For HfTiO4 (C2/m), I look for the strain along [010] under uniaxial stress that brings the minimum direct gap to 2.957 eV, with a tolerance of 0.006 eV. Each run is a PBEsol calculation in SIESTA. The settings at which I am able to carry out runs are -3, -1.5, 0, +1.5 and +3 %.

The first run, at 0 %, gives 2.997 eV. The value so far is too high, but I do not yet know which way to go. A second run at -3 % gives 3.158 eV. The value moved away from the target. Going the other way, to +1.5 %, I get 2.969 eV. The change was in the right direction, though not large enough. A run further on, at +3 %, yields 2.954 eV. This result lies within the tolerance of the target value, so no further run is needed. Interpolating between the runs, I would reach exactly 2.957 eV at about +2.70 %.

I collect every run described above in the following table, in the order in which they were made.

| strain (%) | minimum direct gap (eV) |
|---|---|
| 0 | 2.997 |
| -3 | 3.158 |
| 1.5 | 2.969 |
| 3 | 2.954 |